Using the unnamed code with r2SCAN+D3(BJ), runs for LiNbO3 (R3c) at different values of strain along [1-100] under uniaxial stress are made until the minimum direct gap comes within 0.005 eV of 3.982 eV. Before these calculations, all crystal structures had been relaxed with r2SCAN. Of all possible settings, only -3, -2, -1 and 0 % can be used in a run.

Starting point -1 % yields 4.034 eV.

Above target so far. To find out which way to go, the next run is at -3 % and gives 3.982 eV. Close enough to 3.982 eV. Done after two runs.